# Which biaxial strain in the (111) plane gives CaF2 (fluorite) the maximum zone-centre phonon frequency without LO shift we want?

Calculations with LDA, run in VASP, are used here to find the biaxial strain in the (111) plane that brings the maximum zone-centre phonon frequency without LO shift of CaF2 (fluorite) to 345.35 cm⁻¹ within 0.70 cm⁻¹. The search is confined to -1, -0.5, 0, +0.5 and +1 %, as these are the only settings at which runs can be made.

The search opens at 0 %, with a result of 343.01 cm⁻¹. With the value too low and no direction yet known, the next calculation goes to -0.5 %. It returns 346.67 cm⁻¹. Here the search comes up empty. Results for the neighbouring settings -0.5 % and 0 % enclose the target of 345.35 cm⁻¹, but both miss the tolerance. Closest is -0.5 %, at 346.67 cm⁻¹, and a straight line between the two results meets the target near -0.32 %.